## Dependence of the effective electron mass of MoS2 (single layer) on biaxial strain in its plane

This search addresses the biaxial strain in its plane at which MoS2 (single layer) attains an effective electron mass of 0.436 mₑ (tolerance 0.004 mₑ), using GPAW 26.7.0 at the r2SCAN level. Calculations were restricted to -1.2, 0, +1.2 and +2.4 %.

A value of 0.407 mₑ results from the initial calculation at +1.2 %.

Being too low, this value is followed by a second run at 0 %, which is needed to determine the direction of change and gives 0.433 mₑ. The target of 0.436 mₑ is thus met within the tolerance, and no further runs were required.